### Determination of the share of In replaced by Ga that sets the band gap of In2O3 (R-3c)

Target: a band gap of 4.41 eV for In2O3 (R-3c), within 0.09 eV. Variable: share of In replaced by Ga. Method: HSE06@PBE in GPAW. Structural relaxation was done in advance, with PBEsol. The settings at which a run can be performed are 0, 25, 50, 75 and 100 %, and no intermediate values are available.

The search starts at 50 %, which gives 3.33 eV. Below target. To find the direction, the next run is made at 25 %, which gives 2.93 eV. The last step moved the value away from the target. The next run is at 75 %, on the other side, and gives 3.80 eV. The direction was right, the step too short. A run at 100 % gives 4.45 eV. With this result inside the tolerance of the target, the search is complete. By interpolation, the value would equal 4.41 eV exactly at about 98.5 %.

The table that follows summarizes every run, in the order in which it was made.

| share replaced (%) | band gap (eV) |
|---|---|
| 50 | 3.33 |
| 25 | 2.93 |
| 75 | 3.80 |
| 100 | 4.45 |